This workflow searches for the thickness of a film with (110) faces that brings the band gap of PbS (rock salt) to 0.18 eV (tolerance 0.02 eV). Each run is an r2SCAN+rVV10 calculation in the unnamed code. Runs are possible at 6.3, 10.4, 14.6 and 18.8 Å and at no other setting.

We start at 18.8 Å, which gives 0.33 eV.

The first run used a setting at the end of the available range, and its result was too high. Only settings on one side therefore remain, and the next to try is 14.6 Å, which gives 0.27 eV.

Since the value has moved towards the target but not reached it, 10.4 Å is tried next, with a result of 0.17 eV.

As this falls within the tolerance, the search is complete after three runs.